### Finding the strain along [0001] under uniaxial stress that gives Mg4SiGeO8 (P3m1) a chosen minimum direct gap

Our task is to find the strain along [0001] under uniaxial stress that brings the minimum direct gap of Mg4SiGeO8 (P3m1) to 3.88 eV, within 0.01 eV. Each trial is a calculation with PBEsol, run in GPAW. Not every setting can be computed. The runs are limited to -1.6, -0.8, 0, +0.8 and +1.6 %.

At 0 %, the starting point, the value comes out as 3.94 eV.

We are above the target so far. To learn which way to go, we calculate at -0.8 % as well, which gives 4.00 eV.

A straight line through the last two runs reaches the target at about +0.80 %. The nearest available setting is +0.8 %, which gives 3.89 eV.

That value is near enough to the target, so we stop after three runs.

All runs mentioned above are shown in the table below. Their order follows the order of the work.

<table>
<tr><th>strain (%)</th><th>minimum direct gap (eV)</th></tr>
<tr><td>0</td><td>3.94</td></tr>
<tr><td>-0.8</td><td>4.00</td></tr>
<tr><td>0.8</td><td>3.89</td></tr>
</table>